For Al5Co2 (P6_3/mmc), the question is at which biaxial strain in the (0001) plane the mean nearest-neighbour distance reaches 2.403 Å, within 0.002 Å. Calculations with PET-MAD-S 1.6 in UPET answer it one run at a time. The calculations can only be carried out at a fixed set of settings, namely 0, +0.8, +1.6 and +2.4 %.

Starting at 0 %, the calculation returns 2.366 Å. With the current result too low, physics offers a clear hint: stretching a crystal usually moves its atoms apart. Following that hint, the search moves to +1.6 %, which gives 2.390 Å. A linear estimate from the last two runs puts the target near +2.47 %. The nearest setting we can use is +2.4 %, and it yields 2.403 Å. This is close enough to the target of 2.403 Å, so the search stops after three runs.